Finding a given band gap among crystals of space group P3m1 that contain selenium

Which of 13 crystals of space group P3m1 that contain selenium comes to a band gap of 0.710 eV, give or take 0.060 eV? To find out, WC calculations in SIESTA are run for one candidate at a time.

Earlier calculations give the formation energy of each candidate, as listed in the table below.

<table>
<tr><th>candidate</th><th>formation energy (eV/atom)</th></tr>
<tr><td>Mg2Mn2Te3Se</td><td>-0.51</td></tr>
<tr><td>Hg2SeS</td><td>-0.28</td></tr>
<tr><td>Mg3ZnSe4</td><td>-1.09</td></tr>
<tr><td>Cd2HgTe2Se</td><td>-0.31</td></tr>
<tr><td>MgCd2Se2S</td><td>-0.83</td></tr>
<tr><td>ZnCdSeS</td><td>-0.61</td></tr>
<tr><td>Be3HgSeS3</td><td>-0.70</td></tr>
<tr><td>Zn8Se3S5</td><td>-0.78</td></tr>
<tr><td>Zn3CdSeS3</td><td>-0.70</td></tr>
<tr><td>Pb3TeSeS</td><td>-0.54</td></tr>
<tr><td>MnHgSeS</td><td>-0.32</td></tr>
<tr><td>ZnPb3Se4</td><td>-0.37</td></tr>
<tr><td>Mn2Cd2Te3Se</td><td>-0.17</td></tr>
</table>

Among crystals of space group P3m1 that contain selenium, a higher formation energy has generally gone together with a smaller band gap in earlier results, which helps to decide which candidate to try. Starting with Mn2Cd2Te3Se, the calculation gives 0.000 eV. To bring the result up, a crystal with a lower formation energy is needed, and Mg2Mn2Te3Se, with a formation energy of -0.51 eV/atom, gives 0.000 eV. The value is too low, which points to a lower formation energy. The next choice, Zn8Se3S5 at -0.78 eV/atom, yields 1.563 eV. A straight line through the last two results puts the target at a formation energy of about -0.63 eV/atom. Of the candidates left, ZnCdSeS comes nearest, at -0.61 eV/atom, and gives 0.692 eV. The result lies within the allowed deviation from the target, and this crystal ends the search.